**Search among crystals that contain tin for a target band gap**

The aim is to find, among 9 crystals that contain tin, one with a band gap of 0.802 eV, within 0.060 eV. Candidates are calculated one at a time with HSE06 in PySCF. All calculations start from structures relaxed with rev-vdW-DF2.

The mean atomic mass of each candidate is already known and is listed below.

```json
[
  {"candidate": "GeSnS2", "structure": "Cmc2_1", "mean atomic mass (u)": 63.9},
  {"candidate": "Ge2SnTeSe2", "structure": "P3m1", "mean atomic mass (u)": 91.6},
  {"candidate": "Ge2Sn2TeSe2S", "structure": "Pm", "mean atomic mass (u)": 87.5},
  {"candidate": "GeSnO2", "structure": "P4mm", "mean atomic mass (u)": 55.8},
  {"candidate": "PbSnS2", "structure": "Pmc2_1", "mean atomic mass (u)": 97.5},
  {"candidate": "SnO", "structure": "Cmc2_1", "mean atomic mass (u)": 67.4},
  {"candidate": "GeSnO2", "structure": "Cmc2_1", "mean atomic mass (u)": 55.8},
  {"candidate": "Sn2Pb2Se3S", "structure": "Pm", "mean atomic mass (u)": 115.1},
  {"candidate": "GeSn3Se4", "structure": "Pm-3m", "mean atomic mass (u)": 93.1}
]
```

In earlier results for crystals that contain tin, crystals with a higher mean atomic mass mostly show a smaller band gap, and the candidates are chosen accordingly.

First, PbSnS2 is calculated, giving 1.323 eV.

Too high. Next comes Sn2Pb2Se3S, whose mean atomic mass is higher at 115.1 u, and it gives 0.813 eV.

Here the result falls within the tolerance, identifying this crystal as the one looked for.